**Picking from films with (110) faces by electron affinity**

The question now is which of 13 films with (110) faces has an electron affinity of 4.22 eV, to within 0.10 eV. I calculate the electron affinity with HSE06 in VASP 6.6.1, one candidate at a time. Before these calculations, the structures had been relaxed with another method, namely PBEsol.

From earlier calculations I already know the band gap of each candidate:

<table>
<tr><th>candidate</th><th>crystal structure</th><th>film</th><th>band gap (eV)</th></tr>
<tr><td>ZnTe(110)</td><td>zinc blende</td><td>17.2 Å</td><td>2.55</td></tr>
<tr><td>CdS(110)</td><td>zinc blende</td><td>10.3 Å</td><td>2.63</td></tr>
<tr><td>GaAgTe2(110)</td><td>I-42d</td><td>6.7 Å</td><td>1.46</td></tr>
<tr><td>InAlN2(110)</td><td>I-42d</td><td>8.3 Å</td><td>2.05</td></tr>
<tr><td>NaI(110)</td><td>rock salt</td><td>4.5 Å</td><td>4.43</td></tr>
<tr><td>SrO(110)</td><td>rock salt</td><td>9.1 Å</td><td>2.62</td></tr>
<tr><td>PbCl2(110)</td><td>fluorite</td><td>4.9 Å</td><td>4.63</td></tr>
<tr><td>Pb4Se3S(110)</td><td>P4/mmm</td><td>9.1 Å</td><td>1.26</td></tr>
<tr><td>PbTe(110)</td><td>rock salt</td><td>11.5 Å</td><td>0.52</td></tr>
<tr><td>CaCdTe2(110)</td><td>–</td><td>9 Å, Cd at the surface</td><td>0.83</td></tr>
<tr><td>Ga2Cu2Te3S(110)</td><td>–</td><td>8 Å, S at the surface</td><td>1.81</td></tr>
<tr><td>TiSnS4(110)</td><td>Imma</td><td>7.5 Å</td><td>1.40</td></tr>
<tr><td>GaAs(110)</td><td>zinc blende</td><td>10.1 Å</td><td>1.37</td></tr>
</table>

I rely on a pattern seen earlier for films with (110) faces: those with a larger band gap mostly show a smaller electron affinity. I start with GaAs(110), whose electron affinity comes out at 3.96 eV. The result is too low. The next candidate should have a smaller band gap, so I take Pb4Se3S(110), with 1.26 eV, and obtain 3.41 eV. Contrary to what the rule of thumb suggests, Pb4Se3S(110) is further from the target than before. The band gap alone does not settle the matter, so I go on. Since the value lies below the target, I choose a crystal with a smaller band gap. This is PbTe(110) (0.52 eV), which gives 4.18 eV. This is close enough to the target of 4.22 eV, so I stop here with this crystal after three runs.